Among 8 single layers, the aim is one with an ionisation energy of 6.063 eV, give or take 0.060 eV. The ionisation energy is calculated with SCAN in GPAW 26.7.0 for one candidate after another. Structural relaxation was done beforehand, with r2SCAN. As a starting point, here is the band gap of each candidate from earlier calculations.

\begin{tabular}{lr}
\hline
candidate & band gap (eV) \\
\hline
BiIO & 1.8 \\
ZrSeS & 1.2 \\
W2MoS6 & 1.7 \\
Sn3Se4S2 & 1.2 \\
TiSeS & 0.9 \\
BiBrO & 2.7 \\
GeSnSe4 & 0.5 \\
BiClO & 3.1 \\
\hline
\end{tabular}

Previous results offer a hint for single layers: where the band gap is larger, the ionisation energy is mostly higher too.

The first candidate is BiBrO, and its ionisation energy comes out as 7.576 eV.

Too high, then. Next is GeSnSe4, whose band gap of 0.5 eV is smaller, and it yields 6.097 eV.

This is the crystal the search was looking for, found after two runs.